### Which pressure puts the mean nearest-neighbour distance of BaLa2TiO6 (R32) where we want it

We want the pressure at which BaLa2TiO6 (R32) has a mean nearest-neighbour distance of 2.1107 Å, give or take 0.0010 Å. The runs below use PBE in GPAW. Only the following settings are available for the runs: 0, 2, 4 and 8 GPa.

Starting at 0 GPa, the run gives 2.1169 Å. The value so far is too high. Since pressure usually brings the atoms closer together, the next setting to try is 4 GPa, and that gives 2.1046 Å. A straight line through the last two runs reaches the target at about 2.0 GPa. The nearest available setting is 2 GPa, which gives 2.1105 Å. The result is within the tolerance around the target, which ends the search after three runs.

For reference, here are all the runs described above, in the order they were made:

```
pressure (GPa)  mean nearest-neighbour distance (Å)
0                                            2.1169
4                                            2.1046
2                                            2.1105
```